The task is to determine the pressure that brings the lattice parameter a of SiGeSn2 (P-4m2) to 4.232 Å within 0.006 Å. All runs use PET-MAD-S 1.6 in UPET. Runs are available only at the following settings: 0, 1.5, 3, 4.5 and 6 GPa.

Run 1 at 0 GPa: 4.304 Å. Value so far: too high. Known behaviour: pressure usually shortens the lattice parameters. Next setting: 1.5 GPa, result 4.267 Å. A straight line through the last two runs reaches the target at about 2.9 GPa. The nearest available setting is 3 GPa, which gives 4.234 Å. This meets the target. Final setting: 3 GPa. Final value: 4.234 Å. Runs used: three runs.